Using UPET at the PET-OMat-S+D3(BJ) level, we calculate the volume per atom of 13 crystals that contain sulfur one at a time until a value of 19.3 Å³, within 0.4 Å³, is found.

The table below lists the previously known mean atomic mass of each candidate.

```json
[
  {"candidate": "LiAl5S8", "structure": "F-43m", "mean atomic mass (u)": 28},
  {"candidate": "PbBi6S10", "structure": "R-3m", "mean atomic mass (u)": 105},
  {"candidate": "In6TeSe4S", "structure": "Cm", "mean atomic mass (u)": 97},
  {"candidate": "Mg3TeSeS", "structure": "P3m1", "mean atomic mass (u)": 52},
  {"candidate": "Y2MgS4", "structure": "spinel", "mean atomic mass (u)": 47},
  {"candidate": "WMoSe2S2", "structure": "P3m1", "mean atomic mass (u)": 84},
  {"candidate": "W3MoSe4S4", "structure": "Cm", "mean atomic mass (u)": 91},
  {"candidate": "W2SeS3", "structure": "Cm", "mean atomic mass (u)": 90},
  {"candidate": "Zr2HfS6", "structure": "P-31m", "mean atomic mass (u)": 61},
  {"candidate": "MnH4SCl2O", "structure": "C2", "mean atomic mass (u)": 20},
  {"candidate": "Cd3TeSeS", "structure": "P3m1", "mean atomic mass (u)": 96},
  {"candidate": "Mg3Se2S", "structure": "P-6m2", "mean atomic mass (u)": 44},
  {"candidate": "GaTlS2", "structure": "P-6m2", "mean atomic mass (u)": 85}
]
```

The choice of candidates is guided by the observation, from earlier results for crystals that contain sulfur, that a higher mean atomic mass tends to coincide with a larger volume per atom.

The initial calculation, for In6TeSe4S, returns a volume per atom of 26.3 Å³. Since the result lies above the target, the next candidate should have a lower mean atomic mass. The choice is Mg3TeSeS (52 u), giving 26.7 Å³. For Mg3TeSeS, the value departed from the target rather than approaching it, which shows that the mean atomic mass is not the sole factor. Further candidates are considered. Since the result lies above the target, the next candidate should have a lower mean atomic mass. The choice is MnH4SCl2O (20 u), giving 14.7 Å³. From a linear estimate through the last two points, the target should lie at a mean atomic mass of approximately 32 u. We therefore calculate LiAl5S8 (28 u), the nearest remaining candidate, obtaining 17.5 Å³. The result is below the target, so Mg3Se2S, with a higher mean atomic mass of 44 u, is calculated next and gives 19.3 Å³. As this matches the target within the tolerance, the crystal sought has been found and the search terminates.